# Finding a crystal with a wanted minimum optical phonon frequency among crystals of space group P3m1

Which of the 12 crystals of space group P3m1 reaches a minimum optical phonon frequency of 180.21 cm⁻¹, within 6.00 cm⁻¹? We answer this by calculating candidates one at a time with GFN1-xTB in tblite.

Previous calculations supply the bulk modulus of each candidate. They are summarised in the following table.

```
candidate    bulk modulus (GPa)
AlB5As2P4                 128.2
Si4Ge7Sn                   69.6
SiC2                      254.4
ZrWSe3S                    50.8
AlGa2In3P6                 69.8
Al3Ga3SbAs5                60.6
Si4GeSn                    72.2
SiGeSn2                    65.2
GeSiC2                    184.8
Si2GeSn3                   67.5
Si5Ge6Sn                   72.2
GaIn2P3                    70.2
```

A useful guide comes from earlier results for crystals of space group P3m1: where the bulk modulus is higher, the minimum optical phonon frequency is mostly higher as well.

1. We started with ZrWSe3S, which gives 18.07 cm⁻¹.
2. Since the value is too low, we picked GeSiC2, which has a higher bulk modulus of 184.8 GPa. The result is 181.18 cm⁻¹.

This crystal is the one we were looking for, so the search stops here.